Which of 11 crystals of three elements has a mean nearest-neighbour distance of 1.812 Å, within 0.040 Å? We calculate the mean nearest-neighbour distance with SevenNet-l3i5 in SevenNet, one candidate at a time.

The table below lists the mean atomic mass of each candidate, which is already known.

\begin{tabular}{lrr}
\hline
candidate & structure & mean atomic mass (u) \\
\hline
CsNbO3 & P4mm & 54.76 \\
ZnCu6Bi & P-6m2 & 81.95 \\
IrWO5 & Amm2 & 65.15 \\
SiTeO4 & Cmmm & 36.61 \\
V2CuSe4 & spinel & 68.76 \\
Ir2SiGe & P2\_1 & 121.29 \\
In3Sb2As & C222 & 110.48 \\
ScAl2N3 & Immm & 23.49 \\
BaPtSb & P-6m2 & 151.39 \\
WMoSi4 & P4/mmm & 65.36 \\
ZnSiN2 & P2\_1/c & 30.37 \\
\hline
\end{tabular}

Among crystals of three elements, earlier results suggest that the mean nearest-neighbour distance is mostly larger when the mean atomic mass is higher. The search makes use of this trend.

The search starts with WMoSi4, which gives 2.610 Å. That is too high. Moving to a lower mean atomic mass, we take ZnSiN2, whose mean atomic mass is 30.37 u. Its result is 1.814 Å. The search ends here, as this crystal matches what we were looking for.